Goal: find, among 12 films that contain arsenic, a crystal whose ionisation energy is 5.917 eV give or take 0.020 eV. Method: LDA, code: CP2K 2026.2, one crystal per run. We did not relax the structures again here. They come from an earlier relaxation with PBE. From earlier calculations we already know the band gap of every candidate. Here they are:

| candidate | crystal structure | film | band gap (eV) |
|---|---|---|---|
| Al4GaSb2As3(11-20) | R3m | 8.4 Å | 0.904 |
| Al2GaAs2N(100) | Imm2 | 7.6 Å | 1.287 |
| Ga2In3As5(100) | I-4m2 | 4.3 Å | 1.028 |
| AlGaIn3As3N2(010) | Cm | 5.8 Å | 0.513 |
| K2NaAlAs2(010) | Ibam | 7.6 Å | 0.663 |
| Al4GaAs5(11-20) | R3m | 8.1 Å | 1.132 |
| Al2AsP(11-20) | P3m1 | 4.0 Å | 2.050 |
| In2AsP(110) | – | 8 Å, As at the surface | 0.960 |
| CdSiAs2(11-20) | R3m | 4.2 Å | 1.006 |
| Na3AsSe4(100) | P-42_1c | 18.6 Å | 0.544 |
| Ga6As5P(010) | Cm | 12.1 Å | 0.879 |
| In5As4N(11-20) | R3m | 4.2 Å | 1.362 |

Among films that contain arsenic, a larger band gap mostly goes with a higher ionisation energy, according to earlier results. This tells us where to look first. Our first calculation is for K2NaAlAs2(010): 2.184 eV. That is too low, so next we take a crystal with a larger band gap: Al2AsP(11-20), whose band gap is 2.050 eV. It gives 5.925 eV. This is within the tolerance, so the search ends with this crystal after two runs.